Here the pressure serves as the setting to be tuned. The goal is a Grüneisen parameter of 0.59 for GaAs (zinc blende), within 0.02, as calculated with PBEsol in Quantum ESPRESSO 7.5. Runs could be carried out at 0, 2, 4 and 8 GPa and at no other setting.

The search begins at 0 GPa, which gives 0.74. The first run was made at an extreme setting. Its result was too high. This left only the settings on one side as candidates. The next choice was 4 GPa, which gave 0.59. This result lies within the tolerance, so the search ends here.